The task is to find which of 14 crystals of space group Pmm2 has a minimum direct gap of 0.88 eV, within 0.06 eV. The minimum direct gap is calculated for one candidate at a time with LDA in CP2K. For each candidate, the volume per atom is already known from earlier calculations:

\begin{tabular}{lr}
\hline
candidate & volume per atom (Å³) \\
\hline
Ga2In2AsP3 & 22.83 \\
Ga2B2AsN3 & 13.48 \\
MgPbSeS & 29.23 \\
Sc3InN4 & 13.22 \\
Zn6Te2SeS3 & 21.90 \\
AlGaB2N4 & 9.37 \\
AlInSbAs & 27.76 \\
Mg6Te2SeS3 & 26.19 \\
Al6Sb2As3P & 23.80 \\
Si2GeSn & 23.06 \\
Zn4Te3Se & 25.89 \\
Al4As3P & 21.72 \\
Cd4TeSe3 & 28.95 \\
Zn4TeSe3 & 23.13 \\
\hline
\end{tabular}

The choice of candidate follows a trend from earlier results for crystals of space group Pmm2: where the volume per atom is larger, the minimum direct gap is mostly smaller.

Calculation of Zn6Te2SeS3 comes first and gives 1.07 eV.

The result lies above the target. Next is Al6Sb2As3P, whose volume per atom of 23.80 Å³ is larger, and the calculation gives 0.90 eV.

The value meets the target 0.88 eV within the tolerance, so this crystal is the result of the search.